The task is to find the strain along [001] under uniaxial stress that brings the volume per atom of TaNbCo6 (P4/mmm) to 12.134 Å³, within 0.007 Å³. Each run uses SevenNet-0 in SevenNet 0.13.0. Only the settings 0, +1.5, +3 and +4.5 % are available for this search.

The search begins at 0 %, which yields 12.099 Å³.

The current value is too low. It is known that stretching a crystal usually gives it more volume. This points the search to +1.5 %, and the run there gives 12.137 Å³.

This result is close enough to 12.134 Å³, and the search ends after two runs.